Which of 11 films with (11-20) faces that contain tungsten has a surface energy of 2.666 J/m², within 0.090 J/m²? To answer this, the candidates are calculated one at a time with MACE-MPA-0 in MACE. The table below lists the mean nearest-neighbour distance of each candidate. These values come from earlier calculations.

| candidate | crystal structure | film | mean nearest-neighbour distance (Å) |
|---|---|---|---|
| WMoN2(11-20) | P3m1 | 7.3 Å | 1.99 |
| CoW(11-20) | WC type | 5.4 Å | 2.45 |
| Ti3WC4(11-20) | R-3m | 4.6 Å | 2.08 |
| WN(11-20) | WC type | 5.7 Å | 2.06 |
| HfWN2(11-20) | P-6m2 | 5.9 Å | 2.08 |
| WMo3N4(11-20) | P-6m2 | 5.7 Å | 2.03 |
| TiW2(11-20) | CdI2 type | 4.4 Å | 2.63 |
| Cr2WP3(11-20) | P-6m2 | 7.8 Å | 2.31 |
| W6Mo(11-20) | R-3 | 17.9 Å | 2.70 |
| Ta2W2CN3(11-20) | P3m1 | 4.4 Å | 2.04 |
| WMo2C3(11-20) | P-6m2 | 8.6 Å | 2.13 |

Earlier work on films with (11-20) faces that contain tungsten gives a rule. A larger mean nearest-neighbour distance mostly means a higher surface energy. The search follows this rule.

The search starts with WMoN2(11-20). It gives 1.374 J/m². This is too low. So the next candidate should have a larger mean nearest-neighbour distance. It is Cr2WP3(11-20), with a mean nearest-neighbour distance of 2.31 Å. It gives 2.126 J/m². This falls short of the target. The next crystal, CoW(11-20), has a larger mean nearest-neighbour distance of 2.45 Å. Its result is 2.678 J/m². The value is close enough to 2.666 J/m². This crystal is therefore the answer.